### Finding the thickness of a hydrogen-capped film with (111) faces that gives Ge (diamond) a chosen band gap

This search looks for the thickness of a hydrogen-capped film with (111) faces at which the band gap of Ge (diamond) equals 0.235 eV, to within 0.010 eV. All runs are done with PBEsol in GPAW. Only 9.8, 13.1, 16.4 and 19.7 Å are possible as settings for the runs.

The first run, at 9.8 Å, gives 0.448 eV. The result of the first run, taken at an end of the available settings, is too high. This leaves the settings on one side only. With 13.1 Å, the calculation gives 0.339 eV. The direction was right, but the step was too short. Going further to 16.4 Å gives 0.271 eV. That step went the right way, though not far enough. A run at 19.7 Å, further in the same direction, gives 0.230 eV. This is within the tolerance. The search is complete.